A target effective electron mass among sheets that contain tellurium

Target: an effective electron mass of 0.07 mₑ, give or take 0.01 mₑ. Candidates: 12 sheets that contain tellurium. Method: r2SCAN+D3(BJ) in VASP, one crystal per run. Earlier calculations give the band gap for each candidate, as follows.

```
candidate             form  band gap (eV)
Sn4TeSe4S3    single layer           1.01
TiGeTe6       single layer           0.56
BiSb3Te4Se2       2 layers           0.63
WMoTeSe3      single layer           1.43
Ga3In3Te2Se4  single layer           1.68
BiSb5Te7Se2   single layer           0.83
As2Te3            2 layers           0.62
HgPbTe2           2 layers           0.26
Sb2Te3        single layer           0.94
CrGeTe3           2 layers           0.62
Bi2Te2S           2 layers           0.91
Ga2TeS            2 layers           0.82
```

The choice is guided by earlier results for sheets that contain tellurium, in which a larger band gap mostly meant a larger effective electron mass.

The first run, for Ga2TeS, gives 0.21 mₑ. Above target. Next is HgPbTe2, with a smaller band gap of 0.26 eV. Result: 0.07 mₑ. That settles it. This crystal is the one looked for.